### Target estimated Vickers hardness: a search across crystals that contain boron

The aim of this search is an estimated Vickers hardness of 6.05 GPa within 0.40 GPa among 12 crystals that contain boron. The estimated Vickers hardness of each candidate was calculated individually with MACE-MPA-0 in MACE.

Each candidate's bulk modulus was already available from earlier calculations. I list them here.

```
candidate,structure,bulk modulus (GPa)
GaB2As2P,P3m1,99.04
B8Sb4AsP3,I-4m2,131.77
Al3BAs2P2,Pmm2,91.84
B6PN5,Cm,296.69
AlGaBAs3,C222_1,74.72
In3B2As3P2,R3m,69.38
AlB4AsP4,Imm2,113.73
Al2GaB3Sb6,P3m1,66.51
B2PN,P3m1,187.44
GaBP2,R3m,95.38
InB3P4,P-4m2,107.63
Al2BSb2As,Cm,68.59
```

I picked the next candidate using a trend seen in earlier results for crystals that contain boron, where those with a higher bulk modulus mostly also have a higher estimated Vickers hardness.

For the first candidate, B8Sb4AsP3, the calculation gives 7.38 GPa.

The value is above the target. Moving to a lower bulk modulus, I calculated AlB4AsP4, whose bulk modulus is 113.73 GPa, and found 9.39 GPa.

The result for AlB4AsP4 moved away from the target, contrary to the rule of thumb, so the bulk modulus is clearly not the only factor. I continued the search from here. To bring the result down, I turned to AlGaBAs3, which has a lower bulk modulus of 74.72 GPa. Its result is 5.58 GPa.

To raise the result, I turned to Al3BAs2P2, which has a higher bulk modulus of 91.84 GPa. Its result is 6.00 GPa.

This crystal is therefore the one I was looking for.